Here the search runs over 10 crystals of two elements. The aim is a maximum zone-centre phonon frequency without LO shift of 333.6 cm⁻¹, within 10.0 cm⁻¹, and each candidate is calculated separately with AM05 in VASP 6.6.1. The table below lists the mean nearest-neighbour distance of each candidate, as known from earlier calculations.

| candidate | mean nearest-neighbour distance (Å) |
|---|---|
| InIr3 (Cu3Au type) | 2.779 |
| SrF2 (fluorite) | 2.513 |
| Al3Co (Cu3Au type) | 2.660 |
| CdTe (wurtzite) | 2.823 |
| AlRu (CsCl type) | 2.575 |
| HfTa (P4/mmm) | 2.897 |
| PbS (rock salt) | 2.961 |
| Si2Ge (Imm2) | 2.371 |
| Al3Ru2 (P-3m1) | 2.493 |
| KCl (rock salt) | 3.176 |

Within crystals of two elements, earlier results show a larger mean nearest-neighbour distance mostly paired with a lower maximum zone-centre phonon frequency without LO shift, and this is what guides the choice here.

We begin with InIr3 and obtain 207.4 cm⁻¹. This is too low, so the next candidate should have a smaller mean nearest-neighbour distance: AlRu, with a mean nearest-neighbour distance of 2.575 Å. It gives 329.0 cm⁻¹. With this, the crystal that matches the target of 333.6 cm⁻¹ has been found.